## A crystal with a prescribed ionisation energy from among films with (110) faces

Among 12 films with (110) faces, I looked for one with an ionisation energy of 8.9 eV within 0.2 eV, calculating the ionisation energy with HSE06@PBE in GPAW 26.7.0 for one candidate at a time. I took the crystal structures from earlier relaxations performed with LDA.

From earlier calculations, I compiled the band gap of all candidates, as listed below.

```
candidate	crystal structure	film	band gap (eV)
Si6SbN5O3(110)	–	14 Å, Sb at the surface	1.228
AlN(110)	zinc blende	13.8 Å	4.073
GaPO4(110)	C222_1	14.5 Å	6.215
Na2S(110)	antifluorite	11.3 Å	3.264
MgO(110)	rock salt	8.8 Å	3.748
MgZnO2(110)	P4/mmm	8.4 Å	3.146
SrO(110)	rock salt	5.4 Å	2.471
Mg3Cd2O5(110)	–	8 Å, Cd at the surface	2.364
In3SbP2(110)	–	12 Å, Sb at the surface	0.910
GaSb(110)	zinc blende	4.3 Å	1.457
RbKNa2H4(110)	–	10 Å, Rb at the surface	3.230
Ta2O5(110)	Cmmm	11.0 Å	4.242
```

For films with (110) faces, previous results indicate that the ionisation energy is mostly higher when the band gap is larger. This guided my selection. The first candidate was GaSb(110), for which I obtained an ionisation energy of 5.1 eV. This is too low, so I turned to a crystal with a larger band gap: Ta2O5(110), whose band gap is 4.242 eV. It gave 7.7 eV. With the result too low, I selected GaPO4(110), which has a larger band gap of 6.215 eV. It yielded 9.8 eV. After three runs, the search ends without a match. The results so far, together with the rule that guided the search, place the wanted crystal at a band gap between 4.242 eV and 6.215 eV, yet none of the untried candidates falls in that interval. The closest value I obtained was 9.8 eV, for GaPO4(110).